## Biaxial strain in the (0001) plane required for a target volume per atom in HfB2 (P6/mmm)

The task is to find the biaxial strain in the (0001) plane at which the volume per atom of HfB2 (P6/mmm) reaches 10.20 Å³, within 0.02 Å³. This is determined by calculations with PW91 in GPAW. Runs are limited to 0, +0.8, +1.6 and +2.4 %.

Run 1 at 0 % gives 9.97 Å³. Given that the present value is too low and that stretching a crystal usually gives it more volume, the appropriate next setting is +0.8 %. It gives 10.09 Å³. A straight line through the last two points meets the target at about +1.53 %, so the next run is at +1.6 %, the nearest available setting. It gives 10.21 Å³. This meets the target of 10.20 Å³ within the tolerance, and the search stops here.